The ionisation energy of 12 films with (100) faces is computed candidate by candidate at the HSE06 level in VASP until a value of 6.83 eV within 0.10 eV is obtained. Prior to these calculations, all structures were relaxed with PBEsol.

For each candidate, the band gap obtained in earlier calculations is summarised in the table below.

```
candidate           crystal structure                     film  band gap (eV)
Mg3TeSeS(100)                    Imm2                    8.5 Å          3.049
Mg5Zn10Te9Se6(100)                  –  11 Å, Se at the surface          2.479
Pb3Se2S(100)                     Immm                    8.5 Å          1.670
LiGaO2(100)                    Pna2_1                   13.5 Å          3.608
ZrO2(100)                    P4_2/nmc                    5.4 Å          4.035
BaCdAsF(100)                   P4/nmm                   10.9 Å          1.492
ZrTiO4(100)                      C2/m                   10.1 Å          3.463
ThZrAg2P2O2(100)                    –   8 Å, Zr at the surface          0.671
SnPb2TeSe2(100)                  Imm2                    8.7 Å          1.088
RbLiSe(100)                    P4/nmm                   16.0 Å          2.967
In3SbP2(100)                    I-4m2                    8.6 Å          1.390
Al5Sb3As2(100)                  I-4m2                    4.2 Å          1.979
```

Among films with (100) faces, a higher ionisation energy has mostly been found together with a larger band gap in earlier work. The selection is guided accordingly. Calculation of the first candidate, Mg3TeSeS(100), gives 6.14 eV. The value falls short of the target, so a candidate with a larger band gap is chosen. For LiGaO2(100) (3.608 eV), 6.79 eV is obtained. With this value, the target of 6.83 eV is reached, and this crystal was taken as the answer after two runs.